Runs with PBE0 in VASP are used to find the strain along [100] under uniaxial stress at which BaSrTi2O6 (P4mm) reaches a band gap of 3.995 eV. A deviation of up to 0.004 eV is accepted. The geometries used here were relaxed with PBE first. The runs are limited to -1.2, 0, +1.2 and +2.4 %.

A run at 0 % comes first. It gives 4.024 eV.

This is too high. One run does not show which way to go. A second run at -1.2 % gives 4.058 eV.

Drawing a straight line through the last two results gives about +1.0 %. The nearest setting we can use is +1.2 %. There the value is 3.997 eV.

With 3.997 eV at +1.2 %, the target is met after three runs.